Target: formation energy = -1.6120 eV/atom ± 0.0600 eV/atom. Candidates: 10 crystals that contain cadmium. Method: mBEEF in VASP, one candidate per run.

The table lists the volume per atom of each candidate as obtained in earlier calculations.

```
candidate    structure  volume per atom (Å³)
CdSiSb2          I-42d                  30.0
CdZnS2           I-42d                  22.6
MgCd2HgS4        I-42m                  25.0
CdSiAs2          I-42d                  23.9
Al2CdTe4         P-42m                  33.4
AlCd2AgO4        I-42m                  14.7
CdSiSbAs    I2_12_12_1                  26.9
Cd2Ag3BiO6        C2/m                  16.1
MgCd2Te3            Pm                  34.8
CdSiO3            R-3c                   9.2
```

In earlier results for crystals that contain cadmium, the formation energy mostly rises with the volume per atom: a larger volume per atom goes with a higher formation energy. The candidates are chosen accordingly. Run 1: MgCd2Te3, -0.7119 eV/atom. Too high. Next: CdZnS2, with a smaller volume per atom (22.6 Å³). Result: -0.8168 eV/atom. The value is above the target, which calls for a smaller volume per atom. AlCd2AgO4, at 14.7 Å³, gives -1.6506 eV/atom. With this result the crystal matches the target of -1.6120 eV/atom within the tolerance, and the search stops.